Target: a volume per atom of 12.729 Å³ for YSc2N3 (C2/m), within 0.020 Å³. Setting varied: biaxial strain in the (001) plane. Method: r2SCAN in the unnamed plane-wave code. Values are available at 0, +0.5, +1 and +1.5 %. Other settings have no entries.

The first run, at 0 %, gives 12.483 Å³. So far the result is too low. We know that stretching a crystal usually gives it more volume. This points to +0.5 %, which gives 12.581 Å³. The last step helped, but not enough. Next is +1 %. It gives 12.678 Å³. Still short of the target. We continue in the same direction to +1.5 %, which gives 12.775 Å³. No setting meets the target. +1 % and +1.5 % are neighbours, and the target of 12.729 Å³ lies between their results. Neither result is within the tolerance. The closest is +1.5 %, with 12.775 Å³. A straight line between the two results reaches 12.729 Å³ at about +1.26 %.

All runs from this search are listed below in the order they were made.

```
strain (%)	volume per atom (Å³)
0	12.483
0.5	12.581
1	12.678
1.5	12.775
```